The question here is at which strain along [001] under uniaxial stress the volume per atom of BaSrHfTiO6 (Cm) comes within 0.010 Å³ of 13.438 Å³. I answered it with PBE calculations in VASP. Calculations are possible at -2, -1, 0, +1 and +2 % only, and at no other setting.

The first run, at 0 %, gives 13.506 Å³.

So far the value is too high. Since stretching a crystal usually gives it more volume, I moved to −1 %, which gives 13.440 Å³. That result lies close enough to the target of 13.438 Å³, and the search stops after two runs.